We want to find the thickness of a film with (10-10) faces at which Zr2InC (P6_3/mmc) has a density of states near the Fermi level of 0.486 states/eV per atom, give or take 0.010 states/eV per atom. The runs use r2SCAN in the unnamed code. We took the structures as relaxed with PBEsol and did not relax them again. Keep in mind that calculations can be run only at 5.8, 8.7, 11.5 and 14.4 Å, so the answer has to be one of these settings.

At 11.5 Å, the first calculation gives 0.530 states/eV per atom.

Since the result is too high and the direction is not yet known, a second run follows at 8.7 Å, giving 0.616 states/eV per atom.

We reverse direction and run at 14.4 Å, which gives 0.481 states/eV per atom.

This meets the target of 0.486 states/eV per atom within the tolerance, so no further runs are needed.